### Finding the pressure that gives CoNiSi4 (P4/mmm) a chosen lattice parameter c

Our question is at what pressure the lattice parameter c of CoNiSi4 (P4/mmm) reaches 5.3024 Å, allowing a tolerance of 0.0030 Å. To answer it, we run calculations with PBEsol in VASP 6.6.1. Only 0, 1.5, 3 and 6 GPa are available as settings for the runs, and any answer must be chosen from among them.

To get started, we calculate at 0 GPa and obtain 5.3236 Å. Since the result so far is too high and since pressure usually shortens the lattice parameters, the sensible next step is 3 GPa. Running it gives 5.2978 Å.

The target is bracketed by the runs at 0 GPa and 3 GPa. A run at 1.5 GPa, between them, gives 5.3104 Å. Here the search ends without a match. The settings 1.5 GPa and 3 GPa sit next to each other, and the target 5.3024 Å falls between their results, but both miss it by more than the tolerance allows. The nearest is 3 GPa, which gives 5.2978 Å, and drawing a straight line between the two results suggests the target would be met at about 2.5 GPa.